### Matching a target density of states near the Fermi level among crystals that contain tantalum

To identify which of 11 crystals that contain tantalum has a density of states near the Fermi level of 0.61 states/eV per atom within 0.01 states/eV per atom, we calculate the candidates one at a time with optB88-vdW in SIESTA 5.4.2. The structures come from a prior relaxation with PBE. The table below lists the mean atomic mass of each candidate, which is known beforehand.

| candidate | mean atomic mass (u) |
|---|---|
| TaMo (P4/nmm) | 138.45 |
| Sr2TiTaO6 (P4/mmm) | 50.01 |
| Ta2Ni (I4/mcm) | 140.20 |
| TaW (P4/nmm) | 182.39 |
| Ta2NbSi6 (C222) | 69.26 |
| TaIr3 (Cu3Au type) | 189.40 |
| TiTa2C3 (P-3m1) | 74.30 |
| Ta2VSi6 (C222) | 64.59 |
| TaMoC2 (P4/mmm) | 75.23 |
| Ta3NbSi4 (Pmm2) | 93.51 |
| TaPd (P4/nmm) | 143.69 |

The choice follows a trend from earlier results for crystals that contain tantalum: those with a higher mean atomic mass mostly show a higher density of states near the Fermi level.

Starting with Sr2TiTaO6, we find a density of states near the Fermi level of 0.22 states/eV per atom. Since the result is too low, the next candidate has a higher mean atomic mass. For TaMo (138.45 u), we obtain 0.59 states/eV per atom. A linear estimate from the last two points suggests a mean atomic mass near 143.23 u. The closest remaining candidate is TaPd, at 143.69 u, giving 0.61 states/eV per atom. This crystal meets the requirement, and no further candidates need checking.